## What uniaxial strain along z brings the pressure of ZnSe (zinc blende) to a target value

To find the uniaxial strain along z at which the pressure of ZnSe (zinc blende) comes to −0.22 GPa (within 0.10 GPa), I ran PBE calculations in the unnamed code. As for the grid, it covers -3, -2.5, -2, -1.5, -0.5, +0.5, +1, +1.5, +2.5 and +3 % and nothing in between, since no other settings could be run.

Starting at −2.5 %, the result is 1.50 GPa.
The value so far is too high. Since stretching a crystal lowers the pressure in it, the next setting to try is −2 %, which gave 1.19 GPa.
From a linear estimate through the last two runs, the target should be near +0.27 %. The closest available setting, +0.5 %, gives −0.28 GPa.
With that, the target is met within tolerance and no further runs are needed.